The task is to find a pressure for AlP (zinc blende). At that pressure, the density should be 2.30 g/cm³, within 0.01 g/cm³. Calculations with GFN1-xTB in tblite answer this. The settings at which a calculation may be performed are restricted to 0, 1.5, 3 and 6 GPa.

Start at 0 GPa. The result is 2.24 g/cm³. So far the result was too low. It is known that pressure raises the density. That pointed to 1.5 GPa as the next setting. The run gave 2.28 g/cm³.

The direction was right. The step was too short. So 3 GPa is next, and it gives 2.33 g/cm³. Here the search stops without success. The results for 1.5 GPa and 3 GPa lie on either side of 2.30 g/cm³. No setting sits between these two. Neither result falls within the tolerance. Of the two, 1.5 GPa is closer, giving 2.28 g/cm³. A linear estimate places the target near 2.1 GPa.